## The band gap of HgS (zinc blende) as a function of share of Hg replaced by Be

At which share of Hg replaced by Be does the band gap of HgS (zinc blende) reach 1.1 eV, within 0.1 eV? This is answered here by calculations with PBEsol in GPAW. For reference, the available settings are 0, 25, 50, 75 and 100 %, and no others.

The first run, at 25 %, gives 0.4 eV.
The first value falls short of the target. A second run at 0 % shows the direction of change and gives 0.0 eV.
From the last two runs, a linear estimate gives roughly 69 %. The next run is at 75 %, the nearest available setting, with a result of 2.4 eV.
Between 25 % and 75 % the value passes the target, so 50 % is tried next and gives 1.1 eV.
With this, the target of 1.1 eV is reached within the tolerance, and no further runs are needed.